The goal is a maximum zone-centre phonon frequency without LO shift of 634.2 cm⁻¹ for WO3 (ReO3 type), within 2.0 cm⁻¹. We vary the shear strain between [001] and [110] and calculate with LDA in SIESTA. Calculations are available only at 0, +2.25, +4.5 and +6.75 %.

We start at 0 %. This gives 617.3 cm⁻¹. The search began at an end of the available settings. That result falls short of the target. The next candidate is +4.5 %, on the only side left. It yields 648.8 cm⁻¹. A straight line through the last two points meets the target near +2.4 %. We take +2.25 %, the nearest setting, which gives 633.0 cm⁻¹. The result lies within the tolerance. The search ends after three runs.